Looking for a target density of states near the Fermi level among crystals of space group P4/mmm that contain ruthenium

Out of 13 crystals of space group P4/mmm that contain ruthenium, we want the one with a density of states near the Fermi level of 1.32 states/eV per atom, give or take 0.03 states/eV per atom. Each candidate gets its own r2SCAN+rVV10 run in VASP. The geometries here were relaxed with r2SCAN first. These calculations used them as they were. First, the mean atomic mass. We already have it for all of them:

```
candidate  mean atomic mass (u)
ZrRuPb2O6                    70
TiTaRu2                     108
Sr2ZrRuO6                    46
Ba2ZrRuO6                    56
Ca2ZrRuO6                    37
NbAlRu2                      81
Sr2RuSnO6                    49
TaRuCN                       77
TiNb2Ru3                     89
PtRu                        148
Nb2CuRu                      88
TaRuPb2O6                    79
KRu2BiO6                     55
```

For crystals of space group P4/mmm that contain ruthenium, a higher mean atomic mass mostly goes with a higher density of states near the Fermi level. That is what earlier results show. So it guides our choice.

First candidate: KRu2BiO6. Result: 0.44 states/eV per atom.

The value is too low, so we move to a higher mean atomic mass. We take TiTaRu2 (108 u) and get 0.86 states/eV per atom.

Too low. So next we want a higher mean atomic mass. That's PtRu, at 148 u. It gives 1.33 states/eV per atom.

That matches 1.32 states/eV per atom. This is the one. It took three runs.